For Gd2PSe (R-3m), which biaxial strain in the (0001) plane gives a Fermi velocity of 6.221 ×10⁵ m/s, to within 0.010 ×10⁵ m/s? Calculations with r2SCAN, run in VASP, will tell us. Structural relaxation was done beforehand, with PBEsol. The set of available settings is limited to 0, +0.5, +1 and +1.5 %.

Starting at 0 %, we obtain 6.292 ×10⁵ m/s. At the extreme setting the value is too high. With no setting further out to try, the search has to continue on the opposite side, and +1 % is the next candidate. Its result is 6.144 ×10⁵ m/s. From a straight line through the two most recent points, the target lies near +0.48 %. At +0.5 %, the nearest available setting, the result is 6.224 ×10⁵ m/s. This is within the tolerance, so the search stops here.